## Reaching a target uniaxial stress in MgBe2N2 (P-3m1) by adjusting the strain along [0001] under uniaxial stress

Using TPSS in VASP 6.6.1, we look for the strain along [0001] under uniaxial stress that brings the uniaxial stress of MgBe2N2 (P-3m1) to 2.71 GPa, with a tolerance of 0.40 GPa. The available settings are limited to -1, -0.5, +0.5 and +1 %.

Our first try is at −0.5 %, which gives −1.94 GPa. Our current value is too low, and more stretching needs more tensile stress. The search therefore moves to +1 %, which gives 3.74 GPa. The last two runs, joined by a straight line, put the target at roughly +0.73 %. At +0.5 %, the closest setting to that, the result is 1.90 GPa. The target of 2.71 GPa sits between the results for +0.5 % and +1 %, two neighbouring settings, but neither comes within the tolerance. The search therefore ends with no setting found. The closer result belongs to +0.5 % at 1.90 GPa, and a straight line between the two gives about +0.72 % as the point where the target would be met.